One at a time, 11 sheets that contain gallium are calculated with r2SCAN+D3(BJ) in the unnamed plane-wave code until one has an ionisation energy of 5.459 eV, within 0.030 eV. Earlier calculations give the band gap of each candidate, as listed below.

```json
[
  {"candidate": "GaIn2Se3", "form": "single layer", "band gap (eV)": 2.17},
  {"candidate": "Al2GaTe3", "form": "single layer", "band gap (eV)": 2.02},
  {"candidate": "Ga3InSe4", "form": "2 layers", "band gap (eV)": 1.79},
  {"candidate": "Ga2SnI6", "form": "single layer", "band gap (eV)": 2.61},
  {"candidate": "GaTeCl", "form": "single layer", "band gap (eV)": 2.73},
  {"candidate": "Ga4SeS5", "form": "single layer", "band gap (eV)": 2.47},
  {"candidate": "ZnGa2S4", "form": "2 layers", "band gap (eV)": 1.67},
  {"candidate": "GaS", "form": "4 layers", "band gap (eV)": 2.09},
  {"candidate": "Ga2SeS", "form": "single layer", "band gap (eV)": 2.61},
  {"candidate": "AlGaTe2", "form": "2 layers", "band gap (eV)": 1.71},
  {"candidate": "GaHO2", "form": "single layer", "band gap (eV)": 3.38}
]
```

For sheets that contain gallium, earlier results link a larger band gap with a higher ionisation energy in most cases. That trend steers the choice of candidate.

The first candidate is GaIn2Se3, with an ionisation energy of 6.165 eV.

Too high. The next candidate should have a smaller band gap, so AlGaTe2 (1.71 eV) is tried. It gives 5.431 eV.

That result meets the target of 5.459 eV, and the search stops after two runs.